The target is a formation energy of −0.504 eV/atom, with a tolerance of 0.020 eV/atom. The candidates are 15 crystals of space group P3m1 that contain selenium. The formation energy comes from PET-OMAD-S calculations in UPET 0.3.1, one crystal at a time.

Earlier calculations give the volume per atom of each candidate. They are listed below.

```
candidate	volume per atom (Å³)
Cd8SeS7	25.15
ZnBe2Cd3Se5S	22.67
ZnPbTeSe	31.55
ZnCd2Se3	26.17
ZnBeCd4Te4Se2	29.18
MgZn2SeS2	21.29
Cd4SeS3	25.56
Cd3SeS2	25.84
CdSnTeSe	32.92
Cd5HgSeS5	25.39
ZnPbSeS	27.63
Mg2Zn4Se5S	23.00
Cd5PbSe6	29.66
Zn3Se2S	21.28
CdSn2Se2S	24.03
```

Within crystals of space group P3m1 that contain selenium, the formation energy is mostly higher where the volume per atom is larger. Earlier results show this trend. It guides which candidate comes next. The first run is for Mg2Zn4Se5S. Its formation energy is −0.856 eV/atom. The value falls short. Moving to a larger volume per atom, the next candidate is Cd5PbSe6 (29.66 Å³). It gives −0.510 eV/atom. The crystal meets the target. No further candidates are needed.